We search 13 crystals of two elements for a band gap of 1.08 eV, within 0.20 eV. Each candidate is calculated in turn with PBE+D3 in Quantum ESPRESSO. Relaxation of the structures was done earlier with PBE, not with the method used here.

Known values of the mean atomic mass for all candidates:

```json
[
  {"candidate": "CdTe (rock salt)", "mean atomic mass (u)": 120.00},
  {"candidate": "Al2O3 (R-3)", "mean atomic mass (u)": 20.39},
  {"candidate": "InN (wurtzite)", "mean atomic mass (u)": 64.41},
  {"candidate": "CdTe (P6_3/mmc)", "mean atomic mass (u)": 120.00},
  {"candidate": "La2O3 (P6/mmm)", "mean atomic mass (u)": 65.16},
  {"candidate": "SiO2 (P6_222)", "mean atomic mass (u)": 20.03},
  {"candidate": "AlN (wurtzite)", "mean atomic mass (u)": 20.49},
  {"candidate": "SiO2 (P6_422)", "mean atomic mass (u)": 20.03},
  {"candidate": "AlAg (WC type)", "mean atomic mass (u)": 67.43},
  {"candidate": "SiO2 (P3_221)", "mean atomic mass (u)": 20.03},
  {"candidate": "Sn3N4 (I-43d)", "mean atomic mass (u)": 58.88},
  {"candidate": "CdS (zinc blende)", "mean atomic mass (u)": 72.23},
  {"candidate": "AlSn2 (I4/mmm)", "mean atomic mass (u)": 88.13}
]
```

Earlier data on crystals of two elements show a trend. A higher mean atomic mass mostly comes with a smaller band gap.

The first candidate is La2O3. Its band gap comes out at 1.61 eV.

Too high. Next is CdS, whose mean atomic mass is higher at 72.23 u. The result is 1.01 eV.

This meets the target of 1.08 eV. The search ends here.